The question addressed here is at which biaxial strain in the (110) plane the band gap of Ba2ZrSnO6 (P4/mmm) reaches 2.983 eV, within 0.030 eV, and calculations with FLEUR at the PBEsol level are used to answer it. Calculations are available only at 0, +1.2, +2.4 and +3.6 %, so the answer has to be drawn from these settings.

The search begins at 0 %, where the result is 3.339 eV. A value that is too high at the very end of the range leaves only the settings on one side to be tried, and the search accordingly moved to +2.4 %, where the result was 2.974 eV. This lies within the tolerance, and the search ended there.